# Finding a crystal with a target band gap among crystals of space group Cmmm

Among 8 crystals of space group Cmmm, find one with a band gap of 1.9 eV (tolerance 0.1 eV). Calculations: LDA in ABINIT, one candidate per run.

Previous calculations provide the mean nearest-neighbour distance for each candidate, listed below.

```
candidate  mean nearest-neighbour distance (Å)
GeSnO4                                    1.91
HfGeO4                                    1.92
TaW3                                      2.71
HfSiO4                                    1.83
NbAlO4                                    1.92
HfSnO4                                    2.05
TaMo3                                     2.69
AlMo                                      2.66
```

For crystals of space group Cmmm, previous calculations show mean nearest-neighbour distance and band gap mostly moving in opposite directions: a larger mean nearest-neighbour distance, a smaller band gap. The choice follows from that.

I started with HfGeO4. Its band gap comes out as 1.7 eV.

Fell short. Next, HfSiO4, whose mean nearest-neighbour distance is smaller at 1.83 Å, gives 1.9 eV.

That is the one, so no further candidates need to be checked.